A mean nearest-neighbour distance target and a screen of crystals of 5 elements

Among 12 crystals of 5 elements, which one reaches a mean nearest-neighbour distance of 2.21 Å, within 0.02 Å? Candidates are calculated one by one with r2SCAN in the unnamed plane-wave code.

Each candidate's mean atomic mass is already available and listed here.

```
candidate,structure,mean atomic mass (u)
AlGaCu2SeS3,P1,49.87
YSc2AlSi4O14,C2,24.64
Sr4ZrHfTi2O12,Pmm2,45.40
AlGa2InAs2N2,Cm,57.39
ScAlCu2SeS3,P1,46.77
NiPd3Ir4Si5Ge3,Pm,94.07
Nb2PtIrW2Mo2,P1,141.59
CsLaZrHfO6,Cm,63.75
In4Cu4TeSe3S4,P1,75.39
CdCuAgSnSe4,I-4,89.80
Al5Ga2InAs2P6,P1,45.30
In4Ni3Cu2Ag2Pd5,Cm,94.39
```

Going by earlier results for crystals of 5 elements, those with a higher mean atomic mass mostly have a larger mean nearest-neighbour distance. This guides which one to try.

For In4Ni3Cu2Ag2Pd5, the first candidate, the calculation gives 2.67 Å. That is too high, so a crystal with a lower mean atomic mass comes next: Sr4ZrHfTi2O12, whose mean atomic mass is 45.40 u. It gives 2.07 Å. Drawing a straight line through the last two points, the target sits near a mean atomic mass of 56.83 u. The closest remaining candidate is AlGa2InAs2N2 at 57.39 u, which gives 2.11 Å. From a linear estimate, the target should be near a mean atomic mass of 87.37 u. Among the remaining crystals, CdCuAgSnSe4 (89.80 u) is closest and gives 2.49 Å. A straight line through the last two results puts the target at a mean atomic mass of about 65.92 u. Of those left, CsLaZrHfO6 comes nearest (63.75 u), and it gives 2.21 Å. This crystal matches 2.21 Å within tolerance, which ends the search.